Which of 11 crystals of space group Cmcm has a volume per atom of 16.51 Å³, within 0.40 Å³? I calculated the volume per atom with PBE in VASP, one candidate at a time.

For all candidates, the mean atomic mass was known beforehand. It is listed here.

\begin{tabular}{lr}
\hline
candidate & mean atomic mass (u) \\
\hline
LiCuO & 28.8 \\
HoMn2AsC & 72.3 \\
Ge3Sn & 84.1 \\
Dy2Ga9Ni3 & 80.6 \\
Ni2SnP2 & 59.6 \\
FeAsO4 & 32.5 \\
Cr2B2C & 27.5 \\
TbMnB3 & 49.3 \\
Al2GaP3 & 36.1 \\
Li2AgAs & 49.2 \\
LiZnF3 & 25.9 \\
\hline
\end{tabular}

For crystals of space group Cmcm, earlier results indicate that a higher mean atomic mass mostly goes with a larger volume per atom, and I chose the candidates with this in mind.

1. My first calculation was for HoMn2AsC. The result is 13.93 Å³.
2. Since the result is too low, the next candidate has a higher mean atomic mass. I chose Ge3Sn (84.1 u), which gives 26.89 Å³.
3. A straight line through the last two results puts the target at a mean atomic mass of about 74.6 u. Of the remaining candidates, Dy2Ga9Ni3 comes nearest, at 80.6 u. It gives 16.17 Å³.

I therefore take this crystal as the answer to the search, after three runs in total.